For BaSrHfTiO6 (Pmm2), the mean nearest-neighbour distance should reach 2.080 Å, give or take 0.003 Å. The setting varied is the biaxial strain in the (001) plane, and each run uses LDA in VASP. Runs are available only at the following settings: -4.5, -3, -1.5 and 0 %.

Starting at 0 %, the calculation gives 2.095 Å.

So far the result is too high. It is known that stretching a crystal usually moves its atoms apart, which points the search toward -1.5 %. That run gives 2.078 Å. That is within the tolerance of the target, so the search ends after two runs in total.